We require a crystal, from 15 crystals of space group R-3c that contain oxygen, whose maximum zone-centre phonon frequency without LO shift is 1146.9 cm⁻¹ (tolerance 30.0 cm⁻¹). Each candidate is calculated in turn with MACE 0.3.16 at the MACE-MPA-0 level. The candidates and their known mean atomic masses are listed below.

| candidate | mean atomic mass (u) |
|---|---|
| CdGeO3 | 46.61 |
| LuYO3 | 62.37 |
| FeBO3 | 22.93 |
| ScBO3 | 20.75 |
| YFeO3 | 38.55 |
| ScGaO3 | 32.54 |
| AlInO3 | 37.96 |
| MgCO3 | 16.86 |
| Mg4PdO6 | 27.24 |
| AlBO3 | 17.16 |
| CdCO3 | 34.48 |
| LiTaO3 | 47.18 |
| CrBO3 | 22.16 |
| ScMnO3 | 29.58 |
| CdPbO3 | 73.52 |

In crystals of space group R-3c that contain oxygen, earlier calculations show the maximum zone-centre phonon frequency without LO shift tending to be lower when the mean atomic mass is higher. Candidates are chosen with this in mind. FeBO3 was calculated first and gives 1100.7 cm⁻¹. This is below the target, so a crystal with a lower mean atomic mass was chosen next: ScBO3, whose mean atomic mass is 20.75 u. It gives 1177.6 cm⁻¹. Since the value is too high, the search moves to a higher mean atomic mass and takes CrBO3 (22.16 u), which yields 1147.7 cm⁻¹. This crystal fits the target, and the search stops here.